The aim is to find the pressure at which AlB2N3 (Cm) has a lattice parameter b of 2.635 Å (within 0.001 Å), using rev-vdW-DF2 calculations carried out with VASP. Runs are restricted to 0, 1.5, 3 and 4.5 GPa.

A value of 2.631 Å is obtained in the first run, at 3 GPa.

It is known that pressure usually shortens the lattice parameters. With the current value too low, 1.5 GPa is chosen next and yields 2.635 Å. The result meets the target of 2.635 Å within the tolerance, which ends the search.